**Locating a required formation energy among crystals of space group R3**

Target: a formation energy of -2.19 eV/atom ± 0.08 eV/atom. Candidates: 11 crystals of space group R3. Method: revTPSS, VASP, one candidate per run.

Values of mean nearest-neighbour distance from earlier calculations are given for all candidates in the table below.

| candidate | mean nearest-neighbour distance (Å) |
|---|---|
| Ga3In3WO12 | 1.957 |
| GaIn3S6 | 2.507 |
| Al3InO6 | 1.903 |
| Li2SnTeO6 | 1.959 |
| Li2ZrTeO6 | 1.961 |
| Li2TiTeO6 | 1.930 |
| Li2HfTeO6 | 1.958 |
| Co4Si3Ge | 2.314 |
| Al3Ga3WO12 | 1.898 |
| Sc3Ga3WO12 | 1.940 |
| Ru4Si3Ge | 2.404 |

For crystals of space group R3, previous results show that the formation energy is mostly higher where the mean nearest-neighbour distance is larger. The next candidate is chosen with this in mind.

Candidate 1: GaIn3S6. Result: -0.56 eV/atom. Since the value lies above the target, Li2ZrTeO6 is chosen for its smaller mean nearest-neighbour distance of 1.961 Å. Its result is -2.15 eV/atom. The crystal sought has thus been found, and the search is complete.